Sought is the share of Pd replaced by Au at which Pd (fcc) has a volume per atom of 16.92 Å³, within 0.10 Å³. Calculations with EAM in LAMMPS are used. Calculations can be carried out only at 0, 25, 50, 75 and 100 %.

A first run is made at 75 %, giving 16.39 Å³. Too low. A second run at 100 % is needed to establish the direction and gives 16.98 Å³. This is within the tolerance, and the search ends. From interpolation between the runs, about 97.5 % would give exactly 16.92 Å³.